## Search among sheets that contain gallium by in-plane Young's modulus

Among 8 sheets that contain gallium, a crystal with an in-plane Young's modulus of 81.53 N/m within 1.00 N/m is sought. The in-plane Young's modulus is calculated for one candidate at a time, with SevenNet-0 in SevenNet 0.13.0.

Earlier calculations give the mean nearest-neighbour distance of every candidate, as listed in the following table.

```
candidate,mean nearest-neighbour distance (Å)
GaInSe2,2.5927
GaIn3Te4,2.7799
GaS,2.3637
GaInO2,2.0403
GaTe,2.5816
GaN,1.8411
GaCl3,2.3944
GaSe,2.4829
```

Earlier results for sheets that contain gallium show that those with a larger mean nearest-neighbour distance mostly have a lower in-plane Young's modulus. For sheets that contain gallium, this is used to guide the choice.

1. Calculation of the first candidate, GaInSe2, yields 40.35 N/m.
2. A smaller mean nearest-neighbour distance is sought because the last value is too low. The candidate GaN (1.8411 Å) is taken and gives 81.68 N/m.

This result is close enough to 81.53 N/m, and the crystal is taken as the one sought. In total, two runs were made.